The question: at which biaxial strain in the (0001) plane does the density of Al3AsP2 (P3m1) reach 2.88 g/cm³, within 0.01 g/cm³? Calculations with PW91 in Quantum ESPRESSO 7.5 answer it. Runs are available only at -2.4, -1.6, -0.8 and 0 %.

The first run, at 0 %, gives 2.78 g/cm³.
So far the value is too low. We know that stretching a crystal usually lowers its density. The search therefore moves to -1.6 %. The result is 2.85 g/cm³.
A linear estimate from the last two runs points to about -2.29 %. The closest setting we can use is -2.4 %. The result there is 2.88 g/cm³.
The target was 2.88 g/cm³. This result lies within the tolerance, so we stop after three runs.